Searching among crystals that contain magnesium for a chosen density

The task is to pick, from 11 crystals that contain magnesium, a crystal with a density of 4.01 g/cm³ within 0.10 g/cm³. We calculate the density with MACE-MPA-0 in MACE, one candidate at a time.

The candidates and their known mean atomic mass are these:

| candidate | mean atomic mass (u) |
|---|---|
| MgZn3Te4 (Pm) | 91.4 |
| La2MgPb (P6_3/mmc) | 127.3 |
| MgZr2PbO6 (P4/mmm) | 51.0 |
| Na2MgPb (P6_3/mmc) | 69.4 |
| MgZnSeS (R3m) | 50.2 |
| MgZn2Cd3O6 (P31m) | 49.0 |
| MgTiNi2Bi2 (R3m) | 101.3 |
| Mg4Ta2S9 (P-3c1) | 49.8 |
| Mg2Ni (P6_222) | 35.8 |
| Li4MgCdO4 (C2/m) | 22.8 |
| MgZnCd2TeSe3 (P1) | 84.9 |

The choice is guided by a trend seen in earlier results for crystals that contain magnesium: a higher mean atomic mass mostly comes with a higher density. We begin with MgZnCd2TeSe3, which gives 4.83 g/cm³. The value lies above the target, so the next candidate should have a lower mean atomic mass. We choose Na2MgPb (69.4 u) and obtain 3.97 g/cm³. It matches the target of 4.01 g/cm³, and the search stops with this crystal.